Picking from films that contain zirconium a crystal with the right ionisation energy

To find a crystal with an ionisation energy of 7.44 eV (within 0.10 eV) among 8 films that contain zirconium, I ran LDA calculations in SIESTA 5.4.2, one candidate after another. For each candidate, the band gap is known from earlier work, and I've listed it below.

```json
[
  {"candidate": "ZrTiO4(001)", "crystal structure": "I4_1/a", "film": "7.8 Å", "band gap (eV)": 3.12},
  {"candidate": "ZrHfO4(010)", "crystal structure": "Pc", "film": "5.0 Å", "band gap (eV)": 3.44},
  {"candidate": "ZrSiN2F2(010)", "crystal structure": "–", "film": "7 Å, F at the surface", "band gap (eV)": 2.69},
  {"candidate": "Zr3Si3Br2N6F4(010)", "crystal structure": "–", "film": "7 Å, Br at the surface", "band gap (eV)": 2.74},
  {"candidate": "Zr2Sn3O10(110)", "crystal structure": "–", "film": "7 Å, Zr at the surface", "band gap (eV)": 1.81},
  {"candidate": "SrZrO2(11-20)", "crystal structure": "R3m", "film": "5.5 Å", "band gap (eV)": 0.20},
  {"candidate": "ZrHf3O8(010)", "crystal structure": "Cmmm", "film": "10.4 Å", "band gap (eV)": 2.72},
  {"candidate": "Zr2AuIrSn2(11-20)", "crystal structure": "R3m", "film": "4.5 Å", "band gap (eV)": 0.19}
]
```

For films that contain zirconium, previous results suggest that where the band gap is larger, the ionisation energy is mostly higher too. I let that guide the search.

SrZrO2(11-20) was calculated first and gave an ionisation energy of 2.16 eV. With the result too low, I turned to ZrHfO4(010), which has a larger band gap (3.44 eV), and obtained 7.38 eV. So this is the crystal in question, and the search ended after two runs.